The goal here is to find, among 9 crystals that contain barium, a crystal with a bulk modulus of 48 GPa, within 5 GPa. Each candidate is calculated separately with r2SCAN in the unnamed code. The mean nearest-neighbour distance of each candidate is known from earlier calculations and is listed below.

| candidate | structure | mean nearest-neighbour distance (Å) |
|---|---|---|
| Ba2TiPbO6 | P4/mmm | 2.1839 |
| BaTi2PbO6 | Fm-3m | 2.1467 |
| Ba2AgSbO6 | I4/m | 2.1561 |
| BaCd2As2 | P-3m1 | 2.8665 |
| Ba2Hf2S3O3 | Fmmm | 2.4272 |
| BaSr | CsCl type | 4.2902 |
| Ba2ZrSnO6 | P4/mmm | 2.2431 |
| BaCaLi2Bi2 | P-3m1 | 3.0650 |
| Ba2NaCu2AgO4 | P-1 | 2.0391 |

We can narrow the search with a trend seen in earlier results for crystals that contain barium: those with a larger mean nearest-neighbour distance mostly have a lower bulk modulus.

First, we calculate BaSr. The result is 10 GPa.

The value falls short of the target, so we go to a smaller mean nearest-neighbour distance. For BaCaLi2Bi2 (mean nearest-neighbour distance 3.0650 Å), the result is 32 GPa.

From a linear estimate, a mean nearest-neighbour distance of about 2.1739 Å should hit the target. Of the remaining crystals, Ba2TiPbO6 is closest at 2.1839 Å, and its result is 150 GPa.

Drawing a straight line through the previous two points, the target should be near a mean nearest-neighbour distance of 2.9455 Å. The nearest remaining candidate is BaCd2As2, at 2.8665 Å, which gives 50 GPa.

This crystal is the one we were looking for, so the search ends after four runs.